## A screen of crystals of two elements for a chosen entropy at 298 K

The target is an entropy at 298 K of 21.20 J/(K·mol of atoms), within 0.90 J/(K·mol of atoms), and the candidates are 15 crystals of two elements. Calculations with r2SCAN in VASP are run for one candidate after another. The mean atomic mass of each candidate is already known and is listed below.

```
candidate   structure  mean atomic mass (u)
MoP           WC type                 63.46
V3Mo            Fm-3m                 62.19
CrSi2          P6_222                 36.06
MoSi2          P6_222                 50.71
InCu3      Cu3Au type                 76.36
SiC          wurtzite                 20.05
Sc7Ti           P-6m2                 45.32
HgSe           P3_221                139.78
GaP          P4_2/mnm                 50.35
FeSi        CsCl type                 41.97
InPd3      Cu3Au type                108.52
GaP          wurtzite                 50.35
GaSb             R-3m                 95.74
Si7Sn            Amm2                 39.41
HfSe          WC type                128.73
```

In earlier results for crystals of two elements, the entropy at 298 K mostly rises with the mean atomic mass, so that a higher mean atomic mass goes with a higher entropy at 298 K. The candidates are chosen accordingly. The first candidate is V3Mo, with a calculated entropy at 298 K of 28.35 J/(K·mol of atoms). The result is above the target. The search therefore moves to a crystal with a lower mean atomic mass, Si7Sn (39.41 u), which gives 21.61 J/(K·mol of atoms). With this result inside the tolerance, the crystal is identified, and the workflow stops after two runs.